Which of 12 crystals with the zinc-blende structure has a shear modulus of 98 GPa, to within 7 GPa? To answer this, candidates are calculated one after another with LAK in VASP.

The candidates and their volume per atom, as known from earlier calculations, are given in the table below.

| candidate | volume per atom (Å³) |
|---|---|
| CdS | 26.7 |
| AlSb | 30.8 |
| HgS | 27.6 |
| GaP | 21.0 |
| BN | 6.0 |
| AlP | 20.8 |
| GaN | 11.9 |
| BP | 11.8 |
| SiGe | 22.2 |
| InP | 26.7 |
| SnC | 16.6 |
| BAs | 14.1 |

Earlier results for crystals with the zinc-blende structure show that those with a larger volume per atom mostly have a lower shear modulus. This guides the choice of candidates. For InP, the first candidate, the shear modulus comes out as 36 GPa. The value is below the target. A smaller volume per atom is therefore sought, and SiGe (22.2 Å³) is calculated next, giving 65 GPa. A straight line through the last two results puts the target at a volume per atom of about 17.1 Å³. Of the remaining candidates, SnC comes closest, at 16.6 Å³, and gives 95 GPa. The search among the crystals is therefore complete, with this crystal meeting the target of 98 GPa.